The aim is to find the biaxial strain in its plane at which SnSe2 (single layer) has an ionisation energy of 6.154 eV, to within 0.020 eV. The runs use PBE in ABINIT. Calculations can be done at -1.2, 0, +1.2 and +2.4 % and at no other setting.

The first run, at 0 %, gives 6.036 eV. That is too low. One run alone does not tell which way to go, so the next is at +2.4 %. It gives 6.236 eV.

A linear estimate from the last two points puts the target near +1.4 %. We run the closest available setting, +1.2 %, and get 6.141 eV. That matches 6.154 eV within the tolerance, so no more runs are needed.